At which pressure does the minimum direct gap of PaRbF6 (Cmme) come to 4.48 eV, within 0.01 eV? We answer this with r2SCAN+D3(BJ) calculations in the unnamed plane-wave code. Calculations are only available at the following settings: 0, 2.5, 5 and 7.5 GPa.

The starting point is 0 GPa, with a result of 4.62 eV. A first run at the outermost setting gave a value that was too high. The only way to go from there is toward the other end, so we tried 5 GPa next and got 4.55 eV. The last step went the right way but not far enough, so we go further, to 7.5 GPa. That gives 4.49 eV. This meets the target of 4.48 eV within the tolerance, so no further runs are needed.